Calculations with r2SCAN in VASP are used to find, among 11 crystals that contain chlorine, a crystal whose minimum direct gap equals 1.709 eV to within 0.200 eV. Only one candidate is calculated at a time. The crystal structures were relaxed beforehand with PBE+D3(BJ).

The table below summarizes the mean atomic mass of each candidate, which does not need to be calculated.

```
candidate    structure  mean atomic mass (u)
LiInPCl            R3m                 47.05
HfTiCl8             P2                 51.00
ZrNCl             R-3m                 46.89
Na2La2SbCl5     I4/mmm                 62.28
BiSCl             Pnma                 92.16
YTaBr7Cl            P1                 86.46
Hf2PS2Cl            Pm                 81.25
ZnCl2             R-3m                 45.43
CaCl2             R-3m                 36.99
ZrHfCl8            P-1                 55.33
MgCdCl4           C2/m                 46.42
```

Earlier results for crystals that contain chlorine show that those with a higher mean atomic mass mostly have a smaller minimum direct gap. This was used to guide the choice of candidates. The search is started with Na2La2SbCl5, which gives 0.236 eV. With the result below the target, LiInPCl is selected next for its lower mean atomic mass of 47.05 u. This yields 1.896 eV. This is within the tolerance of the target, 1.709 eV, and this crystal is therefore identified as the one sought. The search ended after two runs.